# The mean nearest-neighbour distance of crystals that contain zirconium: locating a chosen value

To find which of 11 crystals that contain zirconium reaches a mean nearest-neighbour distance of 3.15 Å within 0.03 Å, calculations with rSCAN in GPAW are made candidate by candidate. Listed below is the mean atomic mass of every candidate, which is known in advance.

| candidate | structure | mean atomic mass (u) |
|---|---|---|
| ZrNi2 | cubic Laves | 69.5 |
| ZrHf | WC type | 134.9 |
| ZrN | rock salt | 52.6 |
| SrZrAl2O6 | I-42m | 32.9 |
| ZrSe2 | fluorite | 83.1 |
| Ba2ZrHfO6 | P4/mmm | 64.0 |
| ZrHfSe4 | I-4m2 | 97.6 |
| ZrO2 | fluorite | 41.1 |
| ZrO2 | P4_2/nmc | 41.1 |
| ZrSeO | half-Heusler | 62.1 |
| ZrH2 | fluorite | 31.1 |

The choice is guided by earlier results for crystals that contain zirconium: in these, a higher mean atomic mass mostly comes with a larger mean nearest-neighbour distance.

To begin with, ZrSe2 is calculated and yields 2.85 Å.

The value falls short, so the choice falls on a higher mean atomic mass: ZrHfSe4 (97.6 u) yields 2.65 Å.

Contrary to the rule of thumb, ZrHfSe4 moved the result away from the target. The mean atomic mass therefore does not decide everything, and the search continues. With the result below the target, ZrHf is chosen for its higher mean atomic mass of 134.9 u. It gives 3.15 Å.

The crystal thus meets the target within the tolerance, and the search ended.